Among 13 crystals of space group P6_3/mmc, one with a minimum direct gap of 2.7 eV (tolerance 0.1 eV) is sought. Candidates are calculated one after the other with LDA in FLEUR. The crystal structures used here had been relaxed beforehand with r2SCAN. The mean atomic mass of each candidate is already known and is listed in the following table.

```
candidate  mean atomic mass (u)
YN                           51
Li2S                         15
ScGaO3                       33
MgWN2                        59
ScTlS2                       78
LiYO2                        32
ZnWN2                        69
AgCl                         72
YAlO3                        33
YCuO2                        46
MgMoN2                       37
AlAgS2                       50
Li3Sb                        36
```

Among crystals of space group P6_3/mmc, a higher mean atomic mass has mostly gone together with a smaller minimum direct gap in earlier results. The search uses this as a guide.

1. The first candidate is YAlO3, and its minimum direct gap comes out as 3.9 eV.
2. To bring the value down, we go to a higher mean atomic mass. The candidate MgWN2, at 59 u, gives 1.7 eV.
3. From a linear estimate through the last two results, the target lies near a mean atomic mass of 47 u. The closest remaining candidate is YCuO2, at 46 u, which gives 2.7 eV.

The search is complete after three runs, with this crystal as the result.